Finding the strain along [1-100] under uniaxial stress at which MoC (WC type) reaches a target density

Target: a density of 8.591 g/cm³ for MoC (WC type), within 0.010 g/cm³. Setting to vary: strain along [1-100] under uniaxial stress. Each value is calculated with r2SCAN in VASP 6.6.1. Only -2, -1, 0, +1 and +2 % can be used as settings.

Starting at 0 % gives 8.640 g/cm³. The value so far is too high. Since stretching a crystal usually lowers its density, the next setting is +2 %. It gives 8.537 g/cm³. The last two runs define a straight line. It meets the target at roughly +1.0 %. At +1 %, the nearest setting, we get 8.588 g/cm³. That is close enough to 8.591 g/cm³. We stop here.